**Finding the biaxial strain in the (100) plane that gives MgSiAs2 (I-42d) a chosen volume per atom**

Our task is to find the biaxial strain in the (100) plane that brings the volume per atom of MgSiAs2 (I-42d) to 23.519 Å³, within 0.050 Å³. Each trial is a calculation with SevenNet-0, run in SevenNet 0.13.0. The available settings are limited to -4.5, -3, -1.5 and 0 %. Other settings cannot be computed.

The first run, at -4.5 %, gives 23.205 Å³. Here the result is too low. Since stretching a crystal usually gives it more volume, we can tell where to look rather than guess. The next run uses -3 %, and it yields 23.525 Å³. That value is near enough to the target, so we stop after two runs.